Locating the thickness of a film with (11-20) faces at which RuMo (WC type) reaches a set density of states near the Fermi level

For RuMo (WC type), we look for the thickness of a film with (11-20) faces at which the density of states near the Fermi level equals 1.28 states/eV per atom to within 0.02 states/eV per atom. Each run uses PBEsol in CP2K. Calculations can be done at 4.1, 5.5, 6.8 and 8.2 Å only, which sets the resolution of the answer.

At 5.5 Å, the first result is 1.14 states/eV per atom.
Too low, but a single run does not tell us the direction. At 8.2 Å the result is 0.94 states/eV per atom.
Wrong direction: the next run goes to 4.1 Å, on the opposite side, and yields 1.28 states/eV per atom.
With this, the target is met and the search is complete.